### Fe2TeS6 (P4_2/mnm): finding the right pressure for a target net spin moment per atom

Task: tune the pressure until Fe2TeS6 (P4_2/mnm) has a net spin moment per atom of 0.328 μB, within 0.010 μB. All runs are rSCAN in VASP. The crystal structures were relaxed beforehand with r2SCAN. The available settings are limited to 0, 5, 10, 15 and 20 GPa, and the answer must be sought among these.

The first run, at 0 GPa, gives 0.669 μB.

Since the first run already used an extreme setting and its value was too high, the search can only move one way. 5 GPa is next and gives 0.453 μB.

Going by a linear estimate, about 7.9 GPa. The nearest setting is 10 GPa, giving 0.411 μB.

The linear estimate says about 19.9 GPa. We ran the nearest available setting, 20 GPa, and got 0.335 μB.

Close enough to 0.328 μB, so we're done.